Using CP2K with PBE, we looked for the thickness of a film with (010) faces at which WSiGe (Pmmn) attains a density of states near the Fermi level of 0.627 states/eV per atom, accepting results within 0.030 states/eV per atom. Before the calculations reported here, each structure was relaxed with PBEsol. Runs are available at 4, 8, 12 and 16 Å and at no other settings.

Our first calculation was done at 4 Å. It yields 1.081 states/eV per atom. Because the first run was already at a limit of the range and came out too high, the remaining choices all fall on one side. 8 Å was next in line and produced 0.689 states/eV per atom. Since the previous step had not gone far enough, we moved further in the same direction, to 12 Å, which gives 0.618 states/eV per atom. That result lies within the tolerance, and no further runs were needed. The search took three runs in total.